Tuning the density of Hf2TiN3 (Immm) through the biaxial strain in the (001) plane

For Hf2TiN3 (Immm), we look for the biaxial strain in the (001) plane that brings the density to 11.385 g/cm³, allowing a deviation of 0.020 g/cm³, and we do so by running PBE calculations in VASP. In answering this, we are restricted to the settings at which a run can be made, namely -1.6, -0.8, 0, +0.8 and +1.6 %.

The first run, at +0.8 %, gives 11.047 g/cm³. We know that stretching a crystal usually lowers its density. With the current value too low, this points us toward 0 %, and the run there gives 11.163 g/cm³. By a linear estimate from the last two runs, the target should lie at about −1.53 %. The run at −1.6 %, the nearest setting available, gives 11.392 g/cm³. That falls within the tolerance, so no further runs are needed, and the search is complete after three runs.